Reaching a wanted Young's modulus in Ga6PN5 (Cm) by adjusting the share of Ga replaced by Al

Using SevenNet-l3i5 in SevenNet 0.13.0, we search for the share of Ga replaced by Al at which the Young's modulus of Ga6PN5 (Cm) equals 173.73 GPa to within 2.00 GPa. The only settings at which we can run the calculation are 0, 33.3, 50, 83.3 and 100 %.

The search opens with a run at 83.3 %, which gives 197.19 GPa. This is too high, and a single run does not tell us which way to move, so we make a second run at 33.3 %. It gives 178.87 GPa. The direction was right and the step too short, so we continue to 0 % and find 172.85 GPa. The result therefore lies close enough to the target of 173.73 GPa, and we stop after three runs. Between the runs, interpolation puts the point of exactly 173.73 GPa near 4.9 %.